**Searching crystals of space group Cm for one with the wanted maximum zone-centre phonon frequency without LO shift**

To find a crystal with a maximum zone-centre phonon frequency without LO shift of 222.0 cm⁻¹ (within 20.0 cm⁻¹) among 11 crystals of space group Cm, I ran PET-OMAD-S calculations in UPET, one candidate after another. Here are the volumes per atom of the candidates, as known from previous calculations:

```
candidate,volume per atom (Å³)
ZnCdHgSe3,26.2
Al4Ga2Sb3As3,25.7
Al4Te2SeS,23.9
TaWCN,10.5
Al3Ga3AsN5,12.5
TaAl7CuW2,14.8
ZnCd6S7,23.9
Sn9C,29.9
Ge3SnSe4,23.1
AlGaInN3,12.4
In3SbAs2,30.3
```

Past results for crystals of space group Cm show the volume per atom and maximum zone-centre phonon frequency without LO shift moving in opposite directions for the most part, with a larger volume per atom generally meaning a lower maximum zone-centre phonon frequency without LO shift. That shaped the order of the search. The search began with Al4Te2SeS, giving 433.2 cm⁻¹. With the result too high, I turned to In3SbAs2, which has a larger volume per atom (30.3 Å³), and obtained 213.8 cm⁻¹. So the answer is In3SbAs2, at 213.8 cm⁻¹, found in two runs.